Which of 8 films that contain silicon has a work function of 4.56 eV, within 0.02 eV? The work function is calculated for one candidate at a time with PBE in Quantum ESPRESSO. The table lists the mean nearest-neighbour distance of every candidate, taken from earlier calculations.

```
candidate,crystal structure,film,mean nearest-neighbour distance (Å)
NiPdSiGe(010),Pmc2_1,12.1 Å,2.37
WMoSi2Ge2(010),–,"8 Å, Ge at the surface",2.62
CoNiSiGe(100),P2_1,13.7 Å,2.34
Zr2Pt2SiGe(11-20),R3m,6.5 Å,2.57
Co2CuSi3(111),–,"12 Å, Cu at the surface",2.29
Pt6Si3GeSn2(100),–,"8 Å, Sn at the surface",2.49
Co2NiSi6(101),I4/mmm,11.1 Å,2.30
TiSi(100),Cmmm,10.9 Å,2.62
```

In earlier results for films that contain silicon, the work function is mostly smaller when the mean nearest-neighbour distance is larger. This is used to choose the next candidate. The first candidate is Zr2Pt2SiGe(11-20), with a calculated work function of 4.01 eV. The result falls short of the target. Next is a crystal with a smaller mean nearest-neighbour distance, CoNiSiGe(100) (2.34 Å), which gives 4.57 eV. The target value 4.56 eV is met by this crystal, and the search stops.